## Identification of a crystal with a specified formation energy among crystals of space group Pmm2 that contain oxygen

The aim is to identify which of 10 crystals of space group Pmm2 that contain oxygen has a formation energy of -1.87 eV/atom, within 0.05 eV/atom. The formation energy is calculated for one candidate at a time with PBE+D3(BJ) in VASP.

The following values of mean nearest-neighbour distance were taken from earlier calculations on the candidates.

| candidate | mean nearest-neighbour distance (Å) |
|---|---|
| ZrTaGe2O8 | 1.957 |
| CdSn3O4 | 2.197 |
| K2InTlSe2O2 | 2.401 |
| AlAgSeO | 2.168 |
| ZrHfSi2O8 | 1.866 |
| ZnSnO2 | 2.073 |
| CdSn5O6 | 2.196 |
| ZnSn5O6 | 2.159 |
| MgSn5O6 | 2.149 |
| CdGeCl2O2 | 2.137 |

Earlier results for crystals of space group Pmm2 that contain oxygen show that those with a larger mean nearest-neighbour distance mostly have a higher formation energy. This is used to guide the choice of candidates.

A first calculation for ZnSnO2 gave a formation energy of -1.17 eV/atom.

Since the value was above the target, ZrHfSi2O8 was tried next, with a smaller mean nearest-neighbour distance of 1.866 Å. The result was -2.71 eV/atom.

A linear estimate from the last two points places the target near a mean nearest-neighbour distance of 1.979 Å. The closest remaining candidate is ZrTaGe2O8, at 1.957 Å, which yielded -2.20 eV/atom.

The range from 1.957 Å to 2.073 Å is indicated for the mean nearest-neighbour distance of the wanted crystal by the results so far and by the rule used to guide the search. No untried candidate is found in that range, so the search is closed without a result. The closest value obtained was that of ZrTaGe2O8, -2.20 eV/atom.